## Search among crystals of space group Pm-3m that contain selenium for a given density

Search among 9 crystals of space group Pm-3m that contain selenium for a density of 7.7 g/cm³, tolerance 0.2 g/cm³. Each candidate run separately with r2SCAN in the unnamed code. Each candidate's mean atomic mass is already available. Here it is.

```json
[
  {"candidate": "Zn4TeSe3", "mean atomic mass (u)": 78.25},
  {"candidate": "Lu4SeS3", "mean atomic mass (u)": 109.38},
  {"candidate": "Sn3PbSeS3", "mean atomic mass (u)": 92.31},
  {"candidate": "SnPb3Se4", "mean atomic mass (u)": 132.02},
  {"candidate": "Pb4TeSe3", "mean atomic mass (u)": 149.16},
  {"candidate": "In4Se3S", "mean atomic mass (u)": 91.03},
  {"candidate": "Ge3SnSe4", "mean atomic mass (u)": 81.56},
  {"candidate": "Ca4TeSe3", "mean atomic mass (u)": 65.60},
  {"candidate": "Ca3VSe4", "mean atomic mass (u)": 60.88}
]
```

For crystals of space group Pm-3m that contain selenium, a higher mean atomic mass mostly goes with a higher density. That is from earlier results. We use it to pick the next candidate.

Began with Pb4TeSe3, which gives 8.0 g/cm³. Too high. Next comes SnPb3Se4, whose mean atomic mass is lower at 132.02 u. Its result is 7.6 g/cm³. So this crystal meets the target of 7.7 g/cm³. Search finished after two runs.